At what strain along [001] under uniaxial stress is the band gap of SiGeSe2S2 (C2) equal to 2.48 eV, within 0.01 eV? We settle this with HSE06@PBE calculations in GPAW. For the structures, we relied on a prior relaxation with LDA. In this set of calculations, runs are possible at -0.5, 0, +0.5 and +1 % and nowhere in between.

The first run, at 0 %, gives 2.51 eV. This lies above the target. To see which way the value moves, we run at +1 % as well and get 2.56 eV. From a linear estimate, the target should lie near −0.60 %. The closest setting available is −0.5 %, giving 2.48 eV. That meets the target, so we stop after three runs.

The table below lists all the runs described above, in the order they were made.

| strain (%) | band gap (eV) |
|---|---|
| 0 | 2.51 |
| 1 | 2.56 |
| −0.5 | 2.48 |